# Search over biaxial strain in the (001) plane for a target volume per atom in ZrHf2TiO8 (Pm)

Search log for ZrHf2TiO8 (Pm): which biaxial strain in the (001) plane gives a volume per atom of 11.83 Å³, with a tolerance of 0.03 Å³? Each point is a MACE-MPA-0 calculation in MACE 0.3.16. We can run at -3, -1.5, 0, +1.5 and +3 %, with nothing in between.

The search starts at 0 %, which gives 11.58 Å³. Current result is too low, and stretching a crystal usually gives it more volume. That points to +3 %, which comes out at 11.83 Å³. That is within tolerance, so the search stops here.